Selecting from crystals that contain nitrogen by minimum direct gap

Among 13 crystals that contain nitrogen, one with a minimum direct gap of 0.939 eV, within 0.080 eV, is sought. Candidates are calculated one at a time with r2SCAN+D3(BJ) in the unnamed code. The geometries come from an earlier relaxation with PBEsol.

The candidates and their known mean atomic mass are these:

| candidate | mean atomic mass (u) |
|---|---|
| Sc3AlN4 (C2/m) | 27.23 |
| Zr3N4 (Fd-3m) | 47.10 |
| Sc3InN4 (R-3m) | 38.21 |
| GaIn3N4 (Cm) | 58.78 |
| Sn3N4 (Fd-3m) | 58.88 |
| GeSn2N4 (P2_1/m) | 52.30 |
| Ge3N4 (Fd-3m) | 39.13 |
| Al3InAs2N2 (C2) | 46.70 |
| Ge3N4 (I-43d) | 39.13 |
| Ge3N4 (P6_3/m) | 39.13 |
| Sc3Al2InN6 (Cm) | 32.31 |
| Si3N4 (Fd-3m) | 20.04 |
| Mg2SiSnN4 (I-4) | 31.43 |

Since earlier results for crystals that contain nitrogen mostly pair a higher mean atomic mass with a smaller minimum direct gap, the search is steered accordingly. For Si3N4, the first candidate, the minimum direct gap comes out as 4.033 eV. Since the result is too high, GeSn2N4 is taken next, with its higher mean atomic mass of 52.30 u. It gives 0.960 eV. This is the crystal in question, and no further candidates need be examined.